**Selecting among crystals that contain tin by band gap**

We seek, among 10 crystals that contain tin, a crystal whose band gap is 4.18 eV, to within 0.10 eV. Candidates are calculated one after another with PBE in VASP. A separate relaxation with PBEsol supplied the crystal structures. The mean atomic mass of every candidate is already known. The table lists it.

```
candidate       structure  mean atomic mass (u)
Ag3PdSn4             P2/m                113.11
SiSn3               P-4m2                 96.05
BaSr3Zr2Sn2O12       I4mm                 50.60
BaSrHfSnO6          F-43m                 61.81
CsSnI2Cl             Pmmm                108.17
WSnO5                  Cm                 54.65
CdCu2SnSe4          I-42m                 84.26
CuPd2Sn            P2_1/m                 98.77
SnO2               P6_422                 50.24
Ge2SnS3              P3m1                 60.02
```

Among crystals that contain tin, a higher mean atomic mass has in earlier results mostly gone together with a smaller band gap. The search draws on this tendency.

We begin with CsSnI2Cl, which gives 1.59 eV. The next candidate, BaSrHfSnO6, has a lower mean atomic mass of 61.81 u, since the last result was too low. It gives 4.12 eV. This value is close enough to the target of 4.18 eV. The search among the crystals ends here.